To find the shear strain between [11-20] and [0001] giving Ga3AsP2 (P3m1) a minimum direct gap of 1.13 eV (tolerance 0.01 eV), a series of PBEsol calculations was run in Quantum ESPRESSO. Only the settings 0, +1.5, +3 and +4.5 % can be run.

At 0 %, the calculated value is 1.18 eV.

Because the first run was made at an end setting and gave a value above the target, the search can continue on one side only. The next run uses +3 % and gives 1.13 eV. The result is within the tolerance, so no further runs are needed. Total: two runs.